Suppose a c-axis phonon-limited resistivity at 300 K of 11.3 μΩ cm is required, within 0.6 μΩ cm. Which of 12 crystals that contain silver provides it? We calculate candidates one at a time, using the unnamed plane-wave code with PBEsol. Earlier calculations give the following values of Drude plasma energy for the candidates.

| candidate | Drude plasma energy (eV) |
|---|---|
| Al3NiAg (P3m1) | 5.49 |
| AgPd3 (I4/mmm) | 4.99 |
| Al3Ag (I4/mmm) | 10.15 |
| InAg3 (I4/mmm) | 8.64 |
| Cu5Ag (P4/mmm) | 8.48 |
| AgAuSn2 (P-3m1) | 7.22 |
| Ag2AuSn (P-3m1) | 8.43 |
| SrCuAgGe2 (I-4m2) | 5.69 |
| NiAgSn2 (P-3m1) | 6.44 |
| AgRhRu2 (P3m1) | 6.72 |
| In4NiAg (P4/mmm) | 6.94 |
| GaAg (WC type) | 7.69 |

Here we rely on earlier results for crystals that contain silver, in which a higher Drude plasma energy mostly goes together with a lower c-axis phonon-limited resistivity at 300 K. A first calculation on Cu5Ag returns 2.2 μΩ cm. As the value falls short of the target, the next candidate should have a lower Drude plasma energy. This is NiAgSn2, at 6.44 eV, which gives 17.5 μΩ cm. From a linear estimate, the target corresponds to a Drude plasma energy near 7.27 eV. The closest remaining crystal is AgAuSn2, at 7.22 eV, and its result is 15.2 μΩ cm. Too high, then. Next is GaAg, whose Drude plasma energy of 7.69 eV is higher, and it yields 9.2 μΩ cm. Taken together, the results so far and the rule that guided the search place the wanted crystal at a Drude plasma energy between 7.22 eV and 7.69 eV. None of the untried candidates falls in that interval, so the search ends here without a match. The closest result was that of GaAg, at 9.2 μΩ cm.